Screening crystals of space group R-3m that contain platinum for a target volume per atom

Which of 10 crystals of space group R-3m that contain platinum has a volume per atom of 12.7 Å³, within 0.1 Å³? Calculations with MEAM in LAMMPS are run for one candidate at a time. The mean atomic mass of each candidate needs no new calculation. It is given in the table below.

```
candidate  mean atomic mass (u)
CuPt                     129.31
AlPt                     111.03
FePt                     125.46
Cu4Pt                     89.85
NiPt                     126.89
Cu6Pt                     82.34
TiPt                     121.47
Ni3Pt                     92.79
CoPt                     127.01
Cu3Pt2                   116.16
```

The choice among candidates rests on a trend seen earlier for crystals of space group R-3m that contain platinum. There, a larger volume per atom mostly accompanies a higher mean atomic mass. The calculation begins with FePt and yields 13.6 Å³. The result is above the target. Moving to a lower mean atomic mass leads to AlPt, whose mean atomic mass is 111.03 u. The calculation gives 14.7 Å³. The result for AlPt moved away from the target, against the rule of thumb. The mean atomic mass is therefore not all that counts. The search goes on. Since the result is too high, a candidate with a lower mean atomic mass is chosen. Cu6Pt has a mean atomic mass of 82.34 u and gives 12.5 Å³. A linear estimate from the last two results places the target near a mean atomic mass of 84.95 u. The closest remaining candidate is Cu4Pt, at 89.85 u. Its result is 12.7 Å³. With this result the sought crystal is found. The search is complete.